**Looking through crystals that contain magnesium for a target value of band gap**

Target: a band gap of 7.01 eV, within 0.10 eV, for one of 10 crystals that contain magnesium. Calculations are done one at a time with HSE06@PBE in GPAW. The crystal structures were relaxed beforehand with PBE.

The mean atomic mass, already known, is listed for each candidate:

```
candidate,structure,mean atomic mass (u)
Mg2SiO4,I4/mmm,20
CaMgPI,R3m,56
MgZn2O3,Cc,34
MgCl2,rutile,32
Mg4NbInO8,I-4,31
MgZn6CdO8,Cm,41
Mg3HgSe2S2,Cm,62
MgS,zinc blende,28
Mg3B2O6,Pnnm,17
Mg2TeS,R3m,52
```

Choice of candidate uses a trend from earlier results: among crystals that contain magnesium, those with a higher mean atomic mass mostly have a smaller band gap.

1. Run 1 is MgCl2. Result: 5.96 eV.
2. The result lies below the target. The next candidate therefore has a lower mean atomic mass: Mg2SiO4, at 20 u, which gives 5.27 eV.
3. The rule of thumb fails for Mg2SiO4: its result lies further off. The mean atomic mass is only a rough guide. To bring the value up, Mg3B2O6 is chosen (mean atomic mass 17 u, lower). Result: 7.02 eV.

Match found. The search ends with this crystal.